At which biaxial strain in the (010) plane does the density of TaAs2 (C2/m) reach 10.445 g/cm³, within 0.020 g/cm³? Calculations with PBEsol in GPAW answer this. Calculations can be done at -0.8, 0, +0.8 and +1.6 % and at no other setting.

The search begins at 0 %, with a result of 10.345 g/cm³.

It is known that stretching a crystal usually lowers its density. With the current value too low, the search continues at -0.8 %, which yields 10.458 g/cm³.

The result lies close enough to 10.445 g/cm³, so the search stops after two runs.

To reach exactly 10.445 g/cm³, the setting would need to be about -0.708 %, as interpolation between runs shows.